## How the strain along [001] under uniaxial stress controls the mean nearest-neighbour distance of Ti2V2Si3Ge (Pmm2)

Using VASP 6.6.1 and PBEsol, we look for the strain along [001] under uniaxial stress at which the calculated mean nearest-neighbour distance of Ti2V2Si3Ge (Pmm2) equals 2.5013 Å, allowing a deviation of 0.0020 Å. Keep in mind that runs are available only at -3, -1.5, 0, +1.5 and +3 %, so the answer has to be one of these values.

At −1.5 %, where we start, the calculation gives 2.4903 Å. Since the value is too low and stretching a crystal usually moves its atoms apart, there is no need to test settings on the other side. The next run, at 0 %, produces 2.4999 Å. This meets the target of 2.5013 Å within the tolerance, and the search is complete.